We search 13 crystals of space group R3m that contain selenium for one with an elastic constant C11 of 67 GPa, within 1 GPa, and calculate each candidate in turn with PET-OMat-S+D3(BJ) in UPET. Earlier calculations give the formation energy for every candidate, as the following table shows.

```
candidate    formation energy (eV/atom)
Ga4Se3S                          -0.591
MgZn4Se4S                        -0.795
Bi2Sb2Se3S3                      -0.351
BiSbSe3                          -0.336
ZnSnSe2                          -0.399
In2TeSe                          -0.372
SnSb2Te2Se2                      -0.254
MgZnSe2                          -0.925
Zn7Se2S5                         -0.803
Al2SeS                           -0.773
Zn3Cd2SeS4                       -0.729
Ga4TeSe2S                        -0.500
YBiSe2S                          -1.222
```

Earlier results for crystals of space group R3m that contain selenium suggest a rule of thumb. If the formation energy is higher, the elastic constant C11 is mostly lower, and this steers the search.

For Zn3Cd2SeS4, the first candidate, we get 94 GPa. We need a lower result, so we take BiSbSe3, with a higher formation energy of -0.336 eV/atom. The calculation gives 77 GPa. Since the value is too high, we try SnSb2Te2Se2, which has a higher formation energy (-0.254 eV/atom). It gives 67 GPa. So this crystal is the one we look for, found after three runs.